This section looks for the biaxial strain in the (001) plane at which the strain normal to the plane of Na7LiB4O10 (P1) is 1.860 %, within 0.200 %. All runs use SevenNet-l3i5 in SevenNet 0.13.0. The accessible settings are limited to -2, -1, +1 and +2 %, and no intermediate values can be run.

The search starts at +1 %, which gives -0.909 %. It is known that a crystal that is stretched in a plane usually gets thinner across it. With the current value too low, the search moves to -2 %, and the run returns 1.856 %. Here the result falls within the tolerance, which concludes the search.